**Picking out one of the crystals of space group P3m1 that contain oxygen by its density**

Goal: find a crystal among 14 crystals of space group P3m1 that contain oxygen with a density of 4.83 g/cm³ ± 0.20 g/cm³. Each candidate gets its own PBE run in VASP.

Here is the known mean atomic mass for every candidate:

```
candidate   mean atomic mass (u)
LaLuO3                     72.38
CdCo2O3                    46.38
Zn2CdCuO4                  46.34
YScO3                      36.37
Zn3CuO4                    40.46
ZrHfSiO6                   43.75
MgZn4SnO6                  41.71
ZrNbSnO6                   44.31
HfTa3C2O2                  97.17
Zn2HgO3                    63.22
MgZn2GeO4                  36.46
MgHg7O8                    97.28
Ba2SO                      80.68
Zn2Cd3GeO6                 53.05
```

For crystals of space group P3m1 that contain oxygen, previous results show the density is mostly higher where the mean atomic mass is higher. We use this to pick the next candidate.

First candidate: Zn2Cd3GeO6. Its density comes out at 5.86 g/cm³. Too high. Going to a lower mean atomic mass, I picked ZrNbSnO6 (44.31 u), which gives 6.44 g/cm³. With ZrNbSnO6, the result moved off target despite its mean atomic mass. The search goes on. With the value too high, YScO3 is chosen next for its lower mean atomic mass of 36.37 u. The calculation returns 4.79 g/cm³. That is the one. Finished after three runs.